**Crystals that contain titanium with a target density: a computational search**

To identify which of 12 crystals that contain titanium has a density of 9.36 g/cm³ within 0.20 g/cm³, we compute the density of individual candidates sequentially with PET-OMAD-S in UPET. The candidates and their known mean atomic mass are listed as follows.

| candidate | mean atomic mass (u) |
|---|---|
| TiNbSi2C4 (P3m1) | 30.6 |
| TiGe2 (Immm) | 64.4 |
| Ti3AlC (Pm-3m) | 36.5 |
| Ti3Ta3Si2B (P-62m) | 83.7 |
| Ti3Sb (Pm-3n) | 66.3 |
| HfTi2MoSi8 (Pm) | 49.6 |
| Ti2Si (Fd-3m) | 41.3 |
| TiSi2 (Fddd) | 34.7 |
| Ti3TaAl8 (Cm) | 45.0 |
| TiAl8CuRh2 (Cmmm) | 44.4 |
| Ti3AlC2 (P6_3/mmc) | 32.4 |
| Ti3TaGe2 (I4mm) | 78.3 |

As earlier results for crystals that contain titanium show, candidates whose mean atomic mass is higher usually have a density that is higher as well. The search is steered by this trend. The search starts with Ti3TaGe2, which gives 8.23 g/cm³. This result is too low, so a crystal with a higher mean atomic mass is chosen next: Ti3Ta3Si2B, with a mean atomic mass of 83.7 u. It gives 9.39 g/cm³. Its result meets the target of 9.36 g/cm³, so this is the crystal that was looked for.